## Searching crystals that contain tantalum for a target formation energy

The runs below search 9 crystals that contain tantalum for one with a formation energy of -3.121 eV/atom, within 0.100 eV/atom. Candidates are taken in turn, and each is calculated with SevenNet-0 in SevenNet 0.13.0. Earlier calculations give the mean nearest-neighbour distance of each candidate, and these values are listed in the following table.

<table>
<tr><th>candidate</th><th>structure</th><th>mean nearest-neighbour distance (Å)</th></tr>
<tr><td>LuTaO4</td><td>Pc</td><td>1.969</td></tr>
<tr><td>Ta2Si</td><td>I4/mcm</td><td>2.616</td></tr>
<tr><td>TaNbSiC</td><td>R3m</td><td>2.330</td></tr>
<tr><td>TaNb2VN4</td><td>P4/mmm</td><td>2.146</td></tr>
<tr><td>TaW2</td><td>I4/mmm</td><td>2.741</td></tr>
<tr><td>YScTa2O8</td><td>P2</td><td>1.983</td></tr>
<tr><td>Ta3AsP2</td><td>Imm2</td><td>2.528</td></tr>
<tr><td>TaCo2Ni</td><td>R-3m</td><td>2.486</td></tr>
<tr><td>Ba2TaBiO6</td><td>C2/m</td><td>2.195</td></tr>
</table>

The choice of candidates followed a trend seen in earlier results for crystals that contain tantalum, where a larger mean nearest-neighbour distance mostly comes with a higher formation energy.

A first calculation, for TaNb2VN4, returns -0.896 eV/atom.

That result is too high, so the next candidate is a crystal with a smaller mean nearest-neighbour distance: LuTaO4, whose mean nearest-neighbour distance is 1.969 Å. It gives -3.305 eV/atom.

The last two results, joined by a straight line, point to a mean nearest-neighbour distance of about 1.983 Å. Since YScTa2O8 comes nearest among those left, with 1.983 Å, it is calculated next and gives -3.260 eV/atom.

The search ended after three runs without a match. Taken together, the results so far and the rule that guided the search point to a crystal with a mean nearest-neighbour distance between 1.983 Å and 2.146 Å, but none of the untried candidates falls in that range. The closest result was that of YScTa2O8, at -3.260 eV/atom.